A search of crystals that contain platinum for a given band gap

The search covers 9 crystals that contain platinum for a band gap of 4.93 eV ± 0.10 eV. Each candidate is calculated separately with HSEsol in VASP 6.6.1. Crystal structures were relaxed beforehand with r2SCAN.

Mean atomic mass is already known for each candidate:

```
candidate,structure,mean atomic mass (u)
Cs2PtF6,Fm-3m,64
PtRuSiGe,Pmn2_1,99
Pt2NCl,P-4m2,110
PtSe,P4_2/mmc,137
PtAs2,Pa-3,115
ZrPtSn2Se8,C2/m,96
Cs2PtCl5F,I4mm,73
PtP2,Pa-3,86
ZrPtSn2Te8,C2/m,129
```

In earlier results for crystals that contain platinum, the mean atomic mass and the band gap mostly move in opposite directions. A candidate with a higher mean atomic mass is therefore expected to have a smaller band gap. The first candidate is Cs2PtCl5F, with a band gap of 3.43 eV. To raise the value, Cs2PtF6 (mean atomic mass 64 u, so lower) is tried: 4.94 eV. With this result inside the tolerance, this crystal is the answer. The search ends.